We look among 10 crystals that contain selenium for an effective hole mass of 0.83 mₑ within 0.03 mₑ, calculating one candidate after another with LDA in GPAW. All structures had been relaxed with HSE06+D3 first. Earlier calculations give the band gap of each candidate:

```json
[
  {"candidate": "Bi4TeSe3S2", "structure": "Cm", "band gap (eV)": 0.316},
  {"candidate": "AsSe2", "structure": "C2", "band gap (eV)": 1.053},
  {"candidate": "GeSeS", "structure": "Pc", "band gap (eV)": 1.627},
  {"candidate": "Al2Se5", "structure": "C2/m", "band gap (eV)": 1.133},
  {"candidate": "H3SeC4", "structure": "P2_1/c", "band gap (eV)": 2.446},
  {"candidate": "GaSe", "structure": "P-6m2", "band gap (eV)": 0.793},
  {"candidate": "MoSe2", "structure": "R3m", "band gap (eV)": 0.880},
  {"candidate": "GeSeS", "structure": "P2_1/c", "band gap (eV)": 1.601},
  {"candidate": "Ga8Se5S3", "structure": "P3m1", "band gap (eV)": 0.933},
  {"candidate": "Bi2TeSeS", "structure": "C2/m", "band gap (eV)": 0.313}
]
```

Guide: for crystals that contain selenium, earlier results show a larger effective hole mass mostly where the band gap is larger.

Ga8Se5S3 comes first and yields 0.34 mₑ. The result is too low. Al2Se5, with the larger band gap of 1.133 eV, follows and gives 0.81 mₑ. So this crystal is the one sought.